At what strain along the line at right angles to a shortest lattice vector under uniaxial stress does the band gap of MoS2 (single layer) reach 2.059 eV, to within 0.009 eV? We answer this with calculations using HSE06 in VASP 6.6.1. It should be borne in mind that the atomic positions and cell shapes come from a prior relaxation with PBE. We are restricted to the settings -1.6, -0.8, 0, +0.8 and +1.6 %, since runs are possible at these and at no others.

We begin at 0 % and obtain 2.155 eV. Too high so far. To learn which way the value moves, we add a run at +0.8 %, which yields 2.113 eV. A linear estimate from the last two runs puts the target at roughly +1.83 %. The nearest setting we can use is +1.6 %, and there the result is 2.056 eV. This meets the target of 2.059 eV within the tolerance, and the search ends after three runs.

For reference, the following table gathers every run made in this exercise, in the order performed.

```
strain (%)  band gap (eV)
0                   2.155
0.8                 2.113
1.6                 2.056
```